Matching a wanted band gap within crystals of space group C2/m

HSE06@PBE calculations in GPAW 26.7.0, one candidate at a time, are used to find which of 10 crystals of space group C2/m has a band gap of 4.78 eV to within 0.10 eV. All geometries come from a prior relaxation with r2SCAN.

The table lists the mean atomic mass, known beforehand, for each candidate.

```json
[
  {"candidate": "YInN2", "mean atomic mass (u)": 58},
  {"candidate": "Tl6Br5Cl", "mean atomic mass (u)": 138},
  {"candidate": "Al2Ga2SnO8", "mean atomic mass (u)": 34},
  {"candidate": "Mg2As2O7", "mean atomic mass (u)": 28},
  {"candidate": "MoPb2O5", "mean atomic mass (u)": 74},
  {"candidate": "Cs2AgAuO2", "mean atomic mass (u)": 100},
  {"candidate": "CdPb3Te4", "mean atomic mass (u)": 156},
  {"candidate": "LaLuSe3", "mean atomic mass (u)": 110},
  {"candidate": "Lu2Si2O7", "mean atomic mass (u)": 47},
  {"candidate": "Ca2I3Br", "mean atomic mass (u)": 90}
]
```

The choice of candidates follows a trend seen earlier for crystals of space group C2/m. Those with a higher mean atomic mass mostly have a smaller band gap.

The first candidate is MoPb2O5. Its band gap comes out as 3.94 eV.

The result is too low. Moving to a lower mean atomic mass, YInN2 at 58 u gives 2.13 eV.

YInN2 went the wrong way despite its mean atomic mass, so the mean atomic mass alone does not decide. Continuing. To bring the value up, Mg2As2O7 is chosen for its lower mean atomic mass (28 u). Result: 5.41 eV.

A linear estimate puts the target at a mean atomic mass of about 34 u. Al2Ga2SnO8 comes nearest with 34 u and yields 4.80 eV.

This crystal is the one that was looked for, and the search ends.